Search over strain along [001] under uniaxial stress for a target band gap of LiF (rock salt)

At which strain along [001] under uniaxial stress does the band gap of LiF (rock salt) reach 8.856 eV, within 0.004 eV? Calculations with PBE in VASP answer this. Runs are possible only at -1, -0.5, 0, +0.5 and +1 %.

The first run, at 0 %, gives 8.883 eV. The result is too high, and one run cannot show the direction. So the next run is at +0.5 %, which gives 8.856 eV. This is within the tolerance. The search ends.